# Screening crystals of two elements by maximum zone-centre phonon frequency without LO shift

Target: a maximum zone-centre phonon frequency without LO shift of 304.07 cm⁻¹, within 10.00 cm⁻¹. Candidates: 16 crystals of two elements. I calculate them one by one with optPBE-vdW, in VASP. I start from the mean nearest-neighbour distances calculated earlier for each candidate.

| candidate | structure | mean nearest-neighbour distance (Å) |
|---|---|---|
| HgF | I4/mmm | 2.196 |
| TaW | Fd-3m | 2.812 |
| GaAs | zinc blende | 2.500 |
| TaS2 | R3m | 2.493 |
| NbW | Fd-3m | 2.807 |
| Al3Ni2 | P-3m1 | 2.453 |
| AlS | P6_3/mmc | 2.333 |
| FeNi | P4/mmm | 2.520 |
| NbSe2 | R3m | 2.628 |
| MoSe2 | R3m | 2.559 |
| NiSi2 | fluorite | 2.372 |
| PbS2 | Fd-3m | 2.728 |
| MnIn2 | P4/mmm | 2.779 |
| SnS2 | Fd-3m | 2.613 |
| ZrN | rock salt | 2.305 |
| Ge3C | P-4m2 | 2.200 |

I rely on a trend seen in earlier results for crystals of two elements: a larger mean nearest-neighbour distance usually means a lower maximum zone-centre phonon frequency without LO shift. The first calculation, for Ge3C, gives 526.33 cm⁻¹. The result is above the target, so the next pick has a larger mean nearest-neighbour distance. That is SnS2, with 2.613 Å, and it gives 301.74 cm⁻¹. This crystal fits, which ends the search.